At which share of Cs replaced by K does the transverse speed of sound of CsF (rock salt) reach 1.467 km/s, within 0.060 km/s? We answer this with PBEsol calculations in Quantum ESPRESSO 7.5. Runs are possible only at 0, 25, 75 and 100 %, so the answer is limited to these settings.

We start at 75 % and obtain 2.148 km/s. This is too high, and one run does not show which way to go. A second run at 25 % gives 1.642 km/s. From the last two runs, a linear estimate gives 8 %. At 0 %, the closest available setting, the result is 1.488 km/s. With this, the target is met and the search is complete.